## Searching crystals of four elements for a wanted minimum direct gap

To find which of 10 crystals of four elements comes within 0.080 eV of a minimum direct gap of 3.717 eV, I ran PBE in ABINIT for one candidate at a time. For each candidate, the formation energy is known from previous calculations:

| candidate | formation energy (eV/atom) |
|---|---|
| Zr2HfSiO8 (Cmm2) | -3.093 |
| Al3Ga2InN6 (P31m) | -0.799 |
| Sr2HfTiO6 (Amm2) | -3.212 |
| Y3Al3Ga2N8 (P3m1) | -1.009 |
| LaScAl2O6 (P-3m1) | -3.069 |
| Li8GePbO8 (Amm2) | -1.783 |
| CaMgC2O6 (R-3) | -2.165 |
| Li2TaNbO6 (P4/m) | -2.534 |
| YSc2InN4 (R3m) | -1.271 |
| Sr2ZrHfO6 (P4/mmm) | -3.257 |

Earlier results for crystals of four elements point to a rule that holds for most of them: a higher formation energy goes with a smaller minimum direct gap. The candidates were picked on that basis.

1. Li8GePbO8 comes first. The calculation gives 1.930 eV.
2. Since the value is too low, the next choice is Sr2HfTiO6, whose formation energy is lower at -3.212 eV/atom. The result is 3.255 eV.
3. The value is too low, so a lower formation energy is needed. Sr2ZrHfO6, at -3.257 eV/atom, gives 3.748 eV.

This is the crystal in question. The search is finished after three runs.